Goal: a transverse speed of sound of 2.468 km/s (tolerance 0.070 km/s) among 10 crystals that contain hafnium. Method: SevenNet-0 in SevenNet 0.13.0, one candidate per run. I start from the volume per atom of the candidates, which earlier calculations have already determined. The values are listed below.

```
candidate  structure  volume per atom (Å³)
Hf3VO8            Cm                14.126
ScHfGa4         Pmmm                17.718
Hf2TiC2O      I4/mmm                11.594
HfN          WC type                11.985
KEuHfNbO6   P4_2/mmc                13.790
HfZn3Al3        R-3m                18.330
Lu2Hf2O7       Fd-3m                12.741
ZrHfCr2W2       Imm2                16.913
Hf2Cu3        P4/nmm                15.954
Hf2VCN2        P-3m1                11.113
```

Among crystals that contain hafnium, earlier results indicate that a larger volume per atom usually comes with a lower transverse speed of sound. This tells me which candidate to try. Starting candidate: HfN, result 2.824 km/s. Since the value exceeds the target, I took Lu2Hf2O7, whose volume per atom is larger at 12.741 Å³. The result was 3.120 km/s. Against the rule of thumb, Lu2Hf2O7 moved away from the target. Since the volume per atom does not decide everything, I carried on. To bring the value down, I picked Hf3VO8, with a larger volume per atom (14.126 Å³), and got 2.527 km/s. This crystal is the one I was looking for.